Search for the biaxial strain in the (0001) plane that yields a target volume per atom in MnZnTeO (P3m1)

For MnZnTeO (P3m1), the biaxial strain in the (0001) plane yielding a volume per atom of 20.900 Å³ to within 0.050 Å³ is sought. PBE calculations with VASP are used for this purpose. Calculations were restricted to -2, -1, 0, +1 and +2 %.

The first run, at 0 %, gives 20.679 Å³. The current value was too low. Given that stretching a crystal usually gives it more volume, a run at +1 % was carried out, and 20.915 Å³ was found. This result is within the tolerance, so the search was concluded.